### Adjusting the share of I replaced by Br to give CdHg3I8 (Pmm2) a chosen maximum zone-centre vibration frequency

The question here is at which share of I replaced by Br the maximum zone-centre vibration frequency of CdHg3I8 (Pmm2) reaches 180.0 cm⁻¹, within 1.0 cm⁻¹. Calculations with MACE-MPA-0+D3(BJ) in MACE answer it. Since the calculations can only be done at 0, 37.5, 62.5, 75 and 100 %, the question really comes down to which of these settings gets closest.

Starting at 37.5 %, the value is 162.6 cm⁻¹. Too low so far. To see which way the value moves, a second run was made at 0 %, with the result 153.1 cm⁻¹. The direction was wrong, so the next setting lies on the other side: 75 %, with the result 175.3 cm⁻¹. From the last two runs, a linear estimate gives about 91 %. Taking the nearest available setting, 100 %, the result is 180.2 cm⁻¹. This result is within the tolerance, which ends the search.